Among 11 crystals that contain titanium, a crystal with a volume per atom of 11.4 Å³, within 0.3 Å³, was sought. Candidates were calculated one after another with PBEsol in VASP. For all candidates, the mean atomic mass had been known in advance:

```
candidate      structure  mean atomic mass (u)
TiTa3N2             P3m1                103.12
TiNbMo2             Imm2                 83.17
CsTiCuN2           P-4m2                 54.47
ZrTiSe4             R-3m                 75.83
Ba3Ti2SnO9          Cmmm                 51.36
Ti4H3F5            P-43m                 24.12
Ti2TaNbCu2Ru2       Pmm2                 87.35
Ba2SrZrTi2O9       P-3m1                 46.22
TiAlN2            P4/nmm                 25.72
ScTiBi2O6           Amm2                 60.68
KScTi2O6          P4/mmm                 27.58
```

Among crystals that contain titanium, a higher mean atomic mass had mostly gone with a larger volume per atom in earlier results, and the candidates were chosen accordingly.

The first candidate was Ti4H3F5, with a volume per atom of 9.5 Å³. This was too low, so a crystal with a higher mean atomic mass came next: Ba2SrZrTi2O9, with 46.22 u. It gave 13.0 Å³. From the last two results, a straight line gave a mean atomic mass of roughly 36.12 u for the target. KScTi2O6, with 27.58 u, was nearest among those left and gave 11.3 Å³. This crystal was the one sought, and no further candidates were examined.